At which share of Ge replaced by Si does the maximum zone-centre vibration frequency of Ge (Cmcm) reach 281.94 cm⁻¹, within 10.00 cm⁻¹? We answer this with calculations using PBE in GPAW. Only a fixed set of settings is available. These are 0, 25, 50, 87.5 and 100 %.

The first run is at 25 %. It gives 380.28 cm⁻¹. Too high so far. A single run cannot show the direction. We therefore try 0 %, which gives 279.12 cm⁻¹. The value lies within the tolerance. We stop after two runs.